Which of 13 crystals of space group P4/mmm has a mean nearest-neighbour distance of 2.873 Å? A deviation of up to 0.030 Å is accepted. The mean nearest-neighbour distance is computed with LDA in CP2K, for one crystal after another.

The following table lists the mean atomic mass of the candidates, which is already known.

| candidate | mean atomic mass (u) |
|---|---|
| Ca3MgO4 | 26.07 |
| Ga2PN | 46.11 |
| Rb2CdCl2F2 | 56.03 |
| ZrTiN2 | 41.78 |
| Ge2TeS | 76.23 |
| MnZn3 | 62.77 |
| TiAl3 | 32.20 |
| Al2NiCu | 44.05 |
| Al8NiCuMo2 | 44.17 |
| SnPb3Te3S | 144.40 |
| B2PN | 16.65 |
| SeS | 55.52 |
| Hg2TeS | 140.21 |

The choice of candidates is guided by earlier results for crystals of space group P4/mmm. In these, the mean nearest-neighbour distance is mostly larger when the mean atomic mass is higher.

Ge2TeS is calculated first. It gives 2.812 Å. Since the value is too low, the next crystal needs a higher mean atomic mass. Hg2TeS has a mean atomic mass of 140.21 u. Its calculated value is 2.855 Å. This is the crystal the search was looking for. It was found after two runs.